We look for a crystal with a Young's modulus of 296.48 GPa, within 10.00 GPa, among 9 crystals of space group Pmma that contain tungsten. Each candidate is calculated separately with PET-OMat-S, using UPET.

The formation energy of each candidate is already known from earlier calculations and is listed in the table below.

```
candidate    formation energy (eV/atom)
ZrWN2                            -0.816
NbVW2Si4Ge4                      -0.198
WMoN2                            -0.380
RhIrW2                           -0.246
IrW                              -0.305
VWN2                             -0.688
RhW                              -0.176
TiCo4W                           -0.139
RuW                               0.071
```

Previous work on crystals of space group Pmma that contain tungsten indicates that a higher formation energy usually accompanies a lower Young's modulus. This relation helps decide which candidate to try next.

The first calculation, for ZrWN2, yields a Young's modulus of 398.62 GPa.

Since the last result is too high, WMoN2 is chosen next for its higher formation energy of -0.380 eV/atom. The calculation gives 548.37 GPa.

The result for WMoN2 moved away from the target, contrary to the rule of thumb, so the formation energy is evidently not all that counts. The search continues. To bring the value down toward the target, we move to a higher formation energy with RuW, whose formation energy is 0.071 eV/atom. Its result is 211.25 GPa.

Joining the last two results with a straight line points to a formation energy of about -0.043 eV/atom. Among those still untried, TiCo4W (-0.139 eV/atom) is nearest, and its result is 294.43 GPa.

This crystal is therefore the one that was looked for, and the search ends here.